### HfRh3 (Cu3Au type): finding the biaxial strain in the (001) plane that gives a chosen mean nearest-neighbour distance

This section determines the biaxial strain in the (001) plane at which HfRh3 (Cu3Au type) attains a mean nearest-neighbour distance of 2.73 Å, with a tolerance of 0.01 Å. All runs use MACE-MPA-0 in MACE 0.3.16. Only the settings -3.6, -2.4, -1.2 and 0 % can be computed.

The first run, at 0 %, gives 2.80 Å.

The current value is too high. Since stretching a crystal usually moves its atoms apart, the setting should move accordingly. The next run uses -1.2 %. Its value is 2.76 Å.

The last two runs define a straight line. It meets the target at roughly -2.1 %, so the next run is at -2.4 %. The value is 2.73 Å.

The result falls within the tolerance around the target. The search is complete after three runs.